The aim is to find the share of Ti replaced by Ge that brings the formation energy of Ti2N2O (Cmc2_1) to -1.9176 eV/atom, to within 0.0600 eV/atom. Each run is a calculation with MACE-MPA-0 in MACE. Calculations are available only at 0, 25, 50, 75 and 100 %.

Starting at 100 %, the result is -0.6368 eV/atom. At the first setting, which lies at the edge of the range, the value was too high. The search continues on the only side left, with 75 %, and the result is -0.9153 eV/atom. The last step went the right way but not far enough, so the next run is at 50 %, further on. It gives -1.2250 eV/atom. The last step helped but fell short, so 25 %, further on, comes next. It yields -1.5569 eV/atom. Going further in the same direction, the next run is at 0 %, which gives -1.9111 eV/atom. The target is reached within the tolerance, and the search finishes here.

For reference, the runs are summarized below in the order in which they were performed.

```
share replaced (%)  formation energy (eV/atom)
100                                    -0.6368
75                                     -0.9153
50                                     -1.2250
25                                     -1.5569
0                                      -1.9111
```